The task is to find the thickness of a film with (110) faces at which InAs (zinc blende) has a surface energy of 0.569 J/m², to within 0.001 J/m². The calculations use r2SCAN in VASP. We can only run the calculation at the following settings: 4.3, 8.6, 12.9 and 17.2 Å.

We begin with 17.2 Å, which gives 0.571 J/m². The first run used a setting at one end of the range, and its value came out too high. That leaves only settings on one side, so the next run uses 8.6 Å, which gives 0.560 J/m². Between 8.6 Å and 17.2 Å the result crosses the target, so we go to 12.9 Å and obtain 0.569 J/m². Since this lies within the tolerance, we stop here.

The following table summarises the runs discussed so far, from first to last.

```
thickness (Å)  surface energy (J/m²)
17.2                           0.571
8.6                            0.560
12.9                           0.569
```